# Reaching a target mean nearest-neighbour distance in Ga2GeTe4 (R3m) by varying the biaxial strain in the (0001) plane

This study searches for the biaxial strain in the (0001) plane that brings the mean nearest-neighbour distance of Ga2GeTe4 (R3m) to 2.7509 Å, to within 0.0010 Å, using LDA calculations in CP2K. Only the settings -0.8, 0, +0.8 and +1.6 % were available for the runs.

The first run, at +1.6 %, gives 2.7803 Å. At this point the result is too high. It is known that stretching a crystal usually moves its atoms apart. This points the search toward +0.8 %, where the value is 2.7700 Å.

A straight line through the last two runs reaches the target at about −0.68 %. The nearest available setting is −0.8 %, which gives 2.7504 Å. The value is close enough to the target, and the search ends after three runs.